The formation energy of crystals that contain aluminium and the search for a wanted value

Among 11 crystals that contain aluminium, the task is to identify a crystal whose formation energy equals -0.2450 eV/atom within 0.0200 eV/atom. Each candidate in turn is calculated with PET-OMAD-S+D3(BJ) in UPET. For each candidate, the mean nearest-neighbour distance is already known from earlier calculations. These values are listed below.

```
candidate            mean nearest-neighbour distance (Å)
Al2Ga3As2P3 (R3m)                                   2.36
Al3GaIn2Sb2As4 (C2)                                 2.51
AlGaInAs3 (Imm2)                                    2.47
Al2GaIn2N5 (R3m)                                    1.94
AlGaInAs3 (Cm)                                      2.46
MgZn5Al4N8 (C2)                                     1.90
Al3Se2S (Cm)                                        2.37
Zn3Al2N4 (C2/c)                                     1.85
Al2SbAs (F-43m)                                     2.50
Sc2AlInN4 (P4mm)                                    2.11
Al2BSb2As (I-4m2)                                   2.38
```

For crystals that contain aluminium, it is known from earlier results that the mean nearest-neighbour distance and the formation energy mostly rise together: those with a larger mean nearest-neighbour distance tend to have a higher formation energy. This served as a guide in choosing.

1. The first calculation is made for Al3GaIn2Sb2As4 and gives -0.1539 eV/atom.
2. This is too high, so a crystal with a smaller mean nearest-neighbour distance is tried next: AlGaInAs3 (Cm), whose mean nearest-neighbour distance is 2.46 Å. It gives -0.2428 eV/atom.

Since this lies within the tolerance, the crystal in question is the one sought, and the search stops after two runs.